## Sheets that contain titanium screened for a given work function

Sought is a crystal among 13 sheets that contain titanium whose work function is 5.03 eV (within 0.05 eV). Candidates are calculated one after the other with LDA, using CP2K 2026.2. From earlier calculations, the following values of mean nearest-neighbour distance are available for the candidates:

\begin{tabular}{lrr}
\hline
candidate & form & mean nearest-neighbour distance (Å) \\
\hline
ZrTiSb2Br2 & single layer & 2.67 \\
TiS2 & 2 layers & 2.38 \\
ZrTiTe4 & single layer & 2.77 \\
TiSnS4 & single layer & 2.44 \\
TiIN & single layer & 2.25 \\
Ti3Se4S2 & single layer & 2.43 \\
TiTeSe & parallel, Se over Ti & 2.58 \\
ZrTiSe4 & single layer & 2.56 \\
TiSe2 & turned 180°, Se over Se & 2.51 \\
TiSeS & 2 layers & 2.42 \\
Ti2Te2SeS & single layer & 2.53 \\
TiSnSe4 & 2 layers & 2.56 \\
TiMoS4 & single layer & 2.38 \\
\hline
\end{tabular}

Earlier results for sheets that contain titanium show that those with a larger mean nearest-neighbour distance mostly have a smaller work function. This was used to guide the choice of candidates.

First, TiS2 is tried, giving 5.97 eV. The result is above the target. ZrTiSb2Br2, whose mean nearest-neighbour distance is larger (2.67 Å), is calculated next, and 4.92 eV is obtained. The linear estimate from the last two results is a mean nearest-neighbour distance of about 2.64 Å. The remaining candidate nearest to that is TiTeSe, at 2.58 Å, and it gave 5.06 eV. The target of 5.03 eV is met within the tolerance, so this crystal is the one that was looked for.